The question was at which pressure the band gap of Ga3InO6 (Cm) would reach 2.54 eV, within 0.02 eV. Calculations with r2SCAN in VASP were used to answer it. The calculations started from structures that had already been relaxed with PBEsol. Calculations could be performed at 0, 1.5, 3, 4.5 and 6 GPa, and at these settings alone.

The first run, at 0 GPa, gave 2.26 eV. A value that was too low came from the first run, which had used the outermost setting. This left settings on a single side, and the run with 1.5 GPa that came next gave 2.47 eV. The previous step had fallen short of the target while going in the right direction, so 3 GPa was taken next. It gave 2.54 eV. It fell within the tolerance, so the search stopped at this point.